Worked example: searching crystals of space group P3m1 that contain selenium for a given maximum zone-centre phonon frequency without LO shift

Suppose a maximum zone-centre phonon frequency without LO shift of 189 cm⁻¹ is required, within 10 cm⁻¹. Which of 12 crystals of space group P3m1 that contain selenium provides it? We calculate candidates one at a time, using Quantum ESPRESSO with PBEsol.

Earlier calculations give the following values of bulk modulus for the candidates.

```
candidate	bulk modulus (GPa)
MgZn5Se6	60.86
Cd3HgSeS3	58.12
ZnBeTeSe	63.18
Be5CdSe6	71.68
HgCdSe2	51.51
Zn2TeSe	56.73
Cd2SeS	56.13
MgBeSe2	58.21
ZnHgSe2	55.93
Zn2HgTe2Se	50.79
MgCdSeS	54.24
Zn4Te2SeS	57.01
```

Since earlier results for crystals of space group P3m1 that contain selenium show that a higher bulk modulus mostly comes with a higher maximum zone-centre phonon frequency without LO shift, the bulk modulus serves as a guide.

To start, we take Cd3HgSeS3, which gives 286 cm⁻¹.

To bring the result down, the search picks a crystal with a lower bulk modulus: MgCdSeS (54.24 GPa). It gives 330 cm⁻¹.

Against the rule of thumb, the result for MgCdSeS moved away from the target, so bulk modulus is not all that counts. The search continues. To bring the result down, the search picks a crystal with a lower bulk modulus: Zn2HgTe2Se (50.79 GPa). It gives 195 cm⁻¹.

Here we have found the crystal in question, and no further run is needed.